This search sought the share of Al replaced by Zn giving TiNbAl6 (C2/m) a distance to the site's neighbours of 2.7935 Å, within 0.0002 Å. All runs used PET-OMAD-S with UPET. Runs were possible only at 0, 5.56, 8.33 and 16.67 %.

A first calculation at 8.33 % returned 2.7929 Å. The value was below the target. With a single run the direction was unknown, so a second run followed at 0 %, giving 2.8091 Å.

The target lay between the results at 0 % and 8.33 %, so the next run was at 5.56 %, between them. It gave 2.7935 Å. The tolerance was met at this point, and the search for 2.7935 Å was complete.